# Picking one of the crystals of space group Pm that contain molybdenum by its longitudinal speed of sound

We search 14 crystals of space group Pm that contain molybdenum for a longitudinal speed of sound of 5.84 km/s. The tolerance is 0.09 km/s. Candidates are calculated one at a time with PET-MAD-S 1.6 in UPET. The mean atomic mass is available for all candidates:

```
candidate,mean atomic mass (u)
TiWMo2Ge8,83.7
TiW2MoGe8,91.0
TiNb2MoS8,48.8
Cu6MoSnS8,53.3
NbAl3Cu3Mo,57.6
Pt2WMo,167.5
Nb4W3Mo,127.4
Hf2Ti3Mo3N8,56.3
Ru3Mo3P2,81.6
NbMo3C2N2,54.1
W2Mo2Si5Ge3,76.5
Ta2WMoCN,111.3
Ti2PtMoSi4,62.4
NbW2Mo,139.1
```

We know something from earlier results. In crystals of space group Pm that contain molybdenum, the longitudinal speed of sound is mostly lower when the mean atomic mass is higher. The search uses this.

The first candidate is NbW2Mo. Its longitudinal speed of sound comes out as 4.74 km/s.

The last result is too low. So the next candidate has a lower mean atomic mass: TiW2MoGe8, at 91.0 u. It gives 5.44 km/s.

The linear estimate from the last two results is a mean atomic mass of about 63.5 u. Among the remaining candidates, Ti2PtMoSi4 is nearest, with 62.4 u. The result is 5.72 km/s.

Drawing a straight line through the last two results gives about 50.1 u for the mean atomic mass. Of those left, TiNb2MoS8 (48.8 u) is nearest: 6.15 km/s.

Linear estimate from the last two results: mean atomic mass about 58.6 u. Closest remaining candidate NbAl3Cu3Mo (57.6 u) gives 5.81 km/s.

That crystal meets the target of 5.84 km/s. The search ends after five runs.